For GaSb (wurtzite), which thickness of a film with (10-10) faces gives a minimum direct gap of 1.548 eV within 0.050 eV? Calculations with PBE in GPAW 26.7.0 with local orbitals answer this. Runs are possible at 3.8, 7.6, 11.4 and 15.2 Å only.

The first run is at 11.4 Å. It gives 0.674 eV. The value is below target. To find the direction, we run at 7.6 Å. Result: 0.754 eV. The step was too small. Going further, to 3.8 Å, gives 1.559 eV. The result is close enough to 1.548 eV. The search ends here, after three runs.